At what biaxial strain in the (100) plane does the strain normal to the plane of Fe3Co2 (Fmmm) equal 2.878 % to within 0.300 %? This is determined by PBEsol calculations in VASP. Only the settings -2, -1, +1 and +2 % can be computed.

A first calculation at +1 % returns -1.215 %.

The setting -2 % is chosen next, since the value so far is too low and a crystal that is stretched in a plane usually gets thinner across it. The calculation at -2 % gives 2.835 %. The deviation from 2.878 % is within the tolerance. The search is complete after two runs.